Looking through crystals that contain nitrogen for a given effective hole mass

Which of 10 crystals that contain nitrogen has an effective hole mass of 0.567 mₑ, within 0.070 mₑ? To find out, the effective hole mass is calculated with r2SCAN+D3(BJ) in VASP for one candidate at a time. As a starting point, earlier calculations supply the band gap of each candidate, summarised below.

```
candidate,structure,band gap (eV)
CuGeH12N2O6,P-1,1.6
Al2B2P3N,Fmm2,0.3
ZrIN,Pmmn,1.7
NaLiSi4N6,Cm,5.4
AlGa4As4N,I-4m2,0.7
ScB6N7,Fmm2,2.1
InB4As2N3,Cm,0.4
AlB3P2N2,P2_1/m,1.3
GaB5N6,P-62m,4.4
CuSnH12N2O6,P-1,1.6
```

To guide the choice, we rely on earlier results for crystals that contain nitrogen: in these, a larger band gap is mostly found together with a larger effective hole mass. Starting with CuSnH12N2O6, we obtain an effective hole mass of 2.646 mₑ. We are above the target, so a crystal with a smaller band gap comes next. For InB4As2N3, with 0.4 eV, the value is 0.530 mₑ. This crystal therefore meets the target of 0.567 mₑ within the tolerance, and the search ends after two runs.